For BaB6 (Pm-3m), the share of B replaced by Cl was sought at which the calculated distance to the site's neighbours equals 1.78 Å within 0.04 Å. All runs used r2SCAN in the unnamed plane-wave code. Runs are restricted to 0, 2.08, 4.17 and 8.33 %.

At 8.33 %, the initial value is 2.61 Å. The first run was made at one end of the available range, and its result was too high. Only settings on one side of it therefore remain, and the next run uses 2.08 %, which gives 2.28 Å. A further step in the same direction, to 0 %, gives 1.77 Å. That is close enough to 1.78 Å, and the search concludes after three runs. An interpolation between the runs places the exact value of 1.78 Å at roughly 0.04 %.